For Cd2AsCl (P3m1), the question was at which biaxial strain in the (0001) plane its density would equal 4.69 g/cm³, to within 0.01 g/cm³. Runs with PBE in GPAW 26.7.0 were made to answer it. The calculations were restricted to the settings -3.6, -2.4, -1.2 and 0 %, and no other values were accessible.

Starting at 0 %, the first result was 4.51 g/cm³.

The value so far was too low. Since stretching a crystal usually lowers its density, the next run used -1.2 %, which gave 4.56 g/cm³.

A straight line through the last two runs reached the target at about -4.3 %. The nearest available setting was -3.6 %, which gave 4.69 g/cm³.

The result lay within the tolerance of the target, so the search for 4.69 g/cm³ was complete after three runs.